### Screening of crystals that contain indium for a chosen shear modulus

I searched 9 crystals that contain indium for a shear modulus of 73.9 GPa within 2.0 GPa. The shear modulus of each candidate was computed individually with optB88-vdW in SIESTA. For each candidate, the volume per atom was already available from earlier calculations. These values are as follows.

```
candidate   structure  volume per atom (Å³)
Y2InN3          P-3m1                 14.22
InCuBr4          C2/m                 27.85
GaInSbP           R3m                 28.53
InF3             R-3c                 13.86
Ga3InSe2S2       P3m1                 25.50
InAlN2          P-4m2                 13.27
AlIn3N4         P-43m                 14.76
In4Sb3P         P-43m                 34.00
GaInSb2         P-4m2                 33.50
```

Among crystals that contain indium, a larger volume per atom has mostly gone with a lower shear modulus in earlier results. This guided the choice of candidates.

1. I began with In4Sb3P, which gave 19.9 GPa.
2. To bring the value up, I chose AlIn3N4, whose volume per atom is smaller at 14.76 Å³. Its result was 58.7 GPa.
3. This is too low, so I turned to a crystal with a smaller volume per atom: InAlN2, whose volume per atom is 13.27 Å³. It gave 74.0 GPa.

That places the crystal within the tolerance, and the search among the candidates ended there.